Problem: find the thickness of a film with (110) faces at which the electron affinity of InN (zinc blende) reaches 4.90 eV within 0.03 eV. The electron affinity is calculated with PBEsol in CP2K 2026.2. Calculations are available only at the following settings: 3.5, 7.1, 10.6 and 14.1 Å.

A first calculation at 10.6 Å returns 4.81 eV.

Since the result lies below the target and one run fixes no direction, a further run is made at 7.1 Å. It yields 4.66 eV.

The value moved away from the target. The setting is therefore changed in the opposite direction, to 14.1 Å, giving 4.90 eV.

The result lies within the tolerance, so the search ends here.